The task is to find which of 14 point defects in crystals that contain sulfur has a change in volume per atom of −0.93 %, within 0.20 %. The change in volume per atom is calculated for one candidate at a time with PBE+D3(BJ) in VASP. Values of distance to the site's neighbours for each candidate, from earlier calculations, are listed below.

| candidate | crystal structure | defect | mean distance to neighbours (Å) |
|---|---|---|---|
| TaWS4 | P-6m2 | Nb-doped, +1% biaxial strain in the (0001) plane, cell of 24 atoms | 2.4595 |
| W2SeS3 | P3m1 | 16.7% P | 2.4128 |
| ZrMoS4 | Pmmn | Lu-doped, cell of 24 atoms | 2.6021 |
| Pt4Te3Se3S2 | P3m1 | 16.7% Cl | 2.6471 |
| VMo3Te2S6 | P3m1 | Br-doped, cell of 36 atoms | 2.6342 |
| ZrHfS4 | P-3m1 | P-doped, +1.5% biaxial strain in the (0001) plane, cell of 24 atoms | 2.5719 |
| TaMoSe3S | P3m1 | 16.7% Cl, +1% biaxial strain in the (0001) plane | 2.5456 |
| HfTi4Se7S3 | P3m1 | 11.1% P | 2.4156 |
| Al2SeS | P-6m2 | 12.5% P | 2.2955 |
| NbWSe2S2 | P-6m2 | 25% N | 2.0437 |
| Zr2TiSe3S3 | P3m1 | Sc-doped, cell of 36 atoms | 2.6034 |
| Ga3InS4 | P3m1 | 8.33% Ge | 2.4616 |
| ZrTi2S6 | P-3m1 | Bi-doped, cell of 36 atoms | 2.6599 |
| Sn4Se3S5 | P3m1 | 25% Ta | 2.5286 |

The selection uses a trend from earlier results for point defects in crystals that contain sulfur: where the distance to the site's neighbours is larger, the change in volume per atom is mostly larger.

For Lu-doped ZrMoS4, the first candidate, the calculated change in volume per atom is 0.65 %. Since the value is above the target, Ga3InS4 with 8.33% Ge is chosen next for its smaller distance to the site's neighbours of 2.4616 Å. It yields 0.68 %. Ga3InS4 with 8.33% Ge moved the result away from the target. The distance to the site's neighbours is evidently an incomplete guide, and the search continues. Since the value is above the target, Al2SeS with 12.5% P is chosen next for its smaller distance to the site's neighbours of 2.2955 Å. It yields −0.91 %. This meets the target of −0.93 %, so the search ends with this crystal after three runs.